Which of 11 crystals that contain phosphorus has a mean nearest-neighbour distance of 1.976 Å, within 0.030 Å? To find out, we run CHGNet 0.3.0 calculations in the chgnet package, one candidate per run. Already known for each candidate is its mean atomic mass, shown below.

```
candidate	structure	mean atomic mass (u)
ZrMoP	P-62m	73
Zr2CoP	P2_1/m	68
Li2MgPbP2O8	P-3	31
GaP	zinc blende	50
GaInP2	P-4m2	62
AlBP2	Pm	25
GaBPN	P3m1	31
Al2GaInP4	P-42m	45
Al3PN2	Cmc2_1	23
In4AsP3	R3m	78
Ga2InAs2P	P3m1	73
```

Earlier results for crystals that contain phosphorus show that those with a higher mean atomic mass mostly have a larger mean nearest-neighbour distance, so we use that to choose.

The search opens with Ga2InAs2P, with a mean nearest-neighbour distance of 2.456 Å.

The value is too high. A crystal with a lower mean atomic mass is taken next, Al2GaInP4 (45 u), and gives 2.402 Å.

That is too high, so a crystal with a lower mean atomic mass comes next: Al3PN2, with a mean atomic mass of 23 u. It gives 1.994 Å.

That matches 1.976 Å, so the search ends here after three runs.